The question addressed here is which of 10 crystals that contain tantalum reaches an effective hole mass of 0.69 mₑ, allowing a deviation of 0.04 mₑ. Candidates were calculated singly with PBEsol in VASP.

For each candidate, the band gap has already been calculated. These values are collected below.

| candidate | structure | band gap (eV) |
|---|---|---|
| Mg2TaMoO6 | R3 | 0.587 |
| Ta2Nb4O15 | Cm | 2.691 |
| LiTaS3 | R3c | 0.586 |
| Ta2Te2Se9 | Fdd2 | 0.352 |
| TaTl3Se4 | I-43m | 2.008 |
| KLiTa2O6 | C2 | 4.217 |
| K3TaNb2O9 | P4mm | 1.525 |
| SrLi2Ta2O7 | I4/mmm | 2.116 |
| TaAlPb2O6 | P4/mmm | 1.414 |
| Ba3Ta2SnO9 | P-3m1 | 1.456 |

For crystals that contain tantalum, earlier results indicate that the effective hole mass is mostly larger where the band gap is larger. The choice of candidates follows this tendency.

Starting with TaAlPb2O6, the result is 0.46 mₑ.

As the result falls short of the target, the search moves to a larger band gap. The next candidate, TaTl3Se4 (2.008 eV), yields 0.70 mₑ.

Since the value is within the tolerance, this crystal is identified as the one sought, and no further candidates need to be examined.